# Screening crystals that contain antimony by Fermi velocity

Problem: which of 9 crystals that contain antimony has a Fermi velocity of 11.8 ×10⁵ m/s, within 0.2 ×10⁵ m/s? The Fermi velocity is calculated with LDA (VWN) in FLEUR MaX-R8.1, one candidate at a time. The crystal structures had been relaxed with r2SCAN beforehand.

The following table lists the mean atomic mass of the candidates, which is known beforehand.

```
candidate,structure,mean atomic mass (u)
GaInSb2,P4/mmm,107.0
GaSb,I-4m2,95.7
InNiSb,half-Heusler,98.4
GaSb,rock salt,95.7
InAuSb2,P3m1,138.8
BSbP2,P3m1,48.6
Cu2SnSb,Cmmm,91.9
Rh2Sb,antifluorite,109.2
PdSb,NiAs type,114.1
```

Among crystals that contain antimony, a higher mean atomic mass has mostly gone with a lower Fermi velocity in earlier results. The search uses this as a guide.

The first candidate is GaInSb2. Its Fermi velocity comes out at 8.8 ×10⁵ m/s. Since the value is below the target, we move to a lower mean atomic mass and take GaSb (I-4m2), whose mean atomic mass is 95.7 u. The result is 11.8 ×10⁵ m/s. The tolerance is met, and the search ends with this crystal.